This exercise finds the pressure giving GaIn2Se2S2 (P3m1) a lattice parameter c of 12.622 Å, within 0.030 Å. All runs are r2SCAN+D3(BJ) calculations in VASP 6.6.1. The calculations can be set up for the following settings and no others: 0, 2, 4 and 8 GPa.

At 0 GPa, the first calculation yields 13.003 Å. The value so far is too high. Since pressure usually shortens the lattice parameters, the next run uses 4 GPa. It gives 12.642 Å. This falls within the tolerance. The search is complete after two runs.